Which of 10 crystals that contain rhodium has a Debye temperature of 222.42 K, within 7.00 K? To find out, I calculated the Debye temperature of the candidates one at a time with r2SCAN in the unnamed code.

For all candidates the mean atomic mass was already available, as follows:

```
candidate  structure  mean atomic mass (u)
TiAl2Rh       P4/mmm                  51.2
RhPb       NiAs type                 155.1
Al5RhW2       P4/mmm                  75.7
MnGaNiRh        Pmmm                  71.6
LiAl2Rh      Heusler                  41.0
Al2FeRh      Heusler                  53.2
Al2RhIr         P3m1                  87.3
PtRhRu2         P4mm                 125.0
RhRu          P4/mmm                 102.0
MnAlNiRh        Pmmm                  60.9
```

In earlier results for crystals that contain rhodium, the mean atomic masses and Debye temperatures mostly move in opposite directions, a higher mean atomic mass going with a lower Debye temperature. I used this when choosing among the candidates.

1. The first candidate was Al2RhIr, for which the Debye temperature came out as 362.13 K.
2. Since this exceeds the target, I turned to a crystal with a higher mean atomic mass, namely PtRhRu2 (125.0 u), and obtained 466.37 K.
3. With PtRhRu2 the result moved the wrong way, contrary to expectation from the mean atomic mass. Other factors evidently play a part, and I carried on with the search. As the value was too high, I moved to RhPb, whose mean atomic mass of 155.1 u is higher. It gave 220.75 K.

This is the crystal sought. The search took three runs in total.